At which pressure does the density of TiNiGe (half-Heusler) reach 7.06 g/cm³, give or take 0.02 g/cm³? Calculations with AM05 in SIESTA can answer that. Results can be obtained for 0, 3, 6 and 12 GPa and nothing in between.

The search opens at 0 GPa, with a result of 6.83 g/cm³.
The value so far is too low. Since pressure raises the density, the next setting to try is 6 GPa, which gives 7.06 g/cm³.
This is close enough to the target of 7.06 g/cm³, and the search stops.